Finding the biaxial strain in the (001) plane for a target strain normal to the plane in LaIrSi3 (I4mm)

The goal is the biaxial strain in the (001) plane at which LaIrSi3 (I4mm) has a strain normal to the plane of -0.882 %, to within 0.200 %. Runs use PBEsol in the unnamed code. The calculations can be run at -2, -1, +1 and +2 % and at no other settings.

The first run, at -2 %, gives 1.558 %. The current result is too high, and a crystal that is stretched in a plane usually gets thinner across it. The search therefore moves to -1 % and obtains 0.780 %. A linear estimate from the last two points puts the target near +1.1 %. We run at +1 %, the closest setting, and get -0.767 %. That is close enough to the target of -0.882 %, and no further runs are needed.